# Searching crystals that contain titanium for a given formation energy

Which of 9 crystals that contain titanium has a formation energy of -1.576 eV/atom, to within 0.080 eV/atom? We calculate the formation energy for one candidate at a time, using PBEsol in Quantum ESPRESSO.

For each candidate, the mean nearest-neighbour distance has been calculated before, and we gather these values in the table below.

```
candidate  structure  mean nearest-neighbour distance (Å)
Ti2WCN2         P3m1                                 2.11
TiWO5             C2                                 1.84
HfTi2V2N5       Immm                                 2.07
TiRh2W        P4/mmm                                 2.71
TiSb       NiAs type                                 2.77
HfTi3Si4        Pmmn                                 2.60
TiNbRu2      Heusler                                 2.68
TiO2        fluorite                                 2.07
TiS        NiAs type                                 2.45
```

For crystals that contain titanium, earlier results indicate that mean nearest-neighbour distance and formation energy mostly rise together: those with a larger mean nearest-neighbour distance tend to have a higher formation energy. We let this steer the search. For TiWO5, our first candidate, the result is -2.561 eV/atom. This is too low, so we turn to a crystal with a larger mean nearest-neighbour distance: Ti2WCN2, whose mean nearest-neighbour distance is 2.11 Å. It gives -1.170 eV/atom. This is too high, so we turn to a crystal with a smaller mean nearest-neighbour distance: HfTi2V2N5, whose mean nearest-neighbour distance is 2.07 Å. It gives -1.628 eV/atom. This is the crystal we were looking for, and it took three runs to find it.